Among 14 crystals that contain nitrogen, one with a transverse speed of sound of 4.658 km/s, within 0.090 km/s, is sought. Candidates are calculated one at a time with PET-OMat-S in UPET 0.3.1.

The table lists the known mean atomic mass of every candidate.

| candidate | mean atomic mass (u) |
|---|---|
| Sr3AlN3 (P6_3/m) | 47 |
| Al2GaB3N6 (P31m) | 20 |
| AlGa2As2N (Imm2) | 55 |
| Y3Sc2Al2N7 (R3m) | 36 |
| AlGa3P2N2 (P3m1) | 41 |
| Sc5GaN6 (C2/m) | 32 |
| Y4InN5 (R-3m) | 54 |
| ZrHf2Sn3N8 (C2/m) | 65 |
| TiSnP2N6 (Imm2) | 31 |
| ZrHf2Ti2N5 (Cm) | 61 |
| Hf2NbMo3N6 (P-62m) | 68 |
| HfTiSnN3 (I4mm) | 65 |
| Al3P2N (P3m1) | 26 |
| In2CN (R-3m) | 64 |

In earlier results for crystals that contain nitrogen, mean atomic mass and transverse speed of sound mostly move in opposite directions, a higher mean atomic mass coming with lower values of transverse speed of sound. The next candidate is chosen accordingly.

The first result, for In2CN, is 3.069 km/s. The value is too low, so Sc5GaN6 is tried next for its lower mean atomic mass of 32 u. It gives 5.208 km/s. Linear estimate from the last two results: a mean atomic mass of about 40 u. Next is AlGa3P2N2, nearest at 41 u, giving 3.705 km/s. Through the last two results, a straight line meets the target near a mean atomic mass of 35 u. Y3Sc2Al2N7, with 36 u, is closest of those left and gives 4.486 km/s. The results so far and the rule that guided the search place the wanted mean atomic mass between 32 u and 36 u, but no untried candidate falls in that range. The closest result, after four runs, was that of Y3Sc2Al2N7, at 4.486 km/s.